# Searching crystals that contain tantalum for a wanted elastic constant C11

To find an elastic constant C11 of 274 GPa within 10 GPa among 13 crystals that contain tantalum, we calculated the candidates one at a time with PBEsol in the unnamed code.

Earlier calculations have already provided the formation energy for all candidates. They are:

```json
[
  {"candidate": "Zr2TaC2N", "structure": "P-3m1", "formation energy (eV/atom)": -1.236},
  {"candidate": "TaVCN", "structure": "P-6m2", "formation energy (eV/atom)": -0.755},
  {"candidate": "TaNbRu3W", "structure": "P4mm", "formation energy (eV/atom)": -0.091},
  {"candidate": "TaNb4CN4", "structure": "P3m1", "formation energy (eV/atom)": -1.131},
  {"candidate": "TaNb", "structure": "P4/nmm", "formation energy (eV/atom)": -0.005},
  {"candidate": "TaV2", "structure": "cubic Laves", "formation energy (eV/atom)": -0.109},
  {"candidate": "TaNbMo", "structure": "P3m1", "formation energy (eV/atom)": -0.085},
  {"candidate": "TaNb2N3", "structure": "R32", "formation energy (eV/atom)": -1.335},
  {"candidate": "ZrTaC2", "structure": "R-3m", "formation energy (eV/atom)": -0.860},
  {"candidate": "TaAlCoPt", "structure": "P4mm", "formation energy (eV/atom)": -0.641},
  {"candidate": "Ta5RuW4", "structure": "P4/mmm", "formation energy (eV/atom)": -0.174},
  {"candidate": "Rb4TaGaF12", "structure": "P-3m1", "formation energy (eV/atom)": -3.002},
  {"candidate": "TaMoCO", "structure": "P3m1", "formation energy (eV/atom)": -0.851}
]
```

Earlier results for crystals that contain tantalum show that those with a higher formation energy mostly have a lower elastic constant C11. This helps decide which candidate to try next. The search begins with TaNb4CN4, at 578 GPa. Too high. We move to a higher formation energy and try TaNb (-0.005 eV/atom), which gives 279 GPa. That matches the target of 274 GPa, so the search ends here.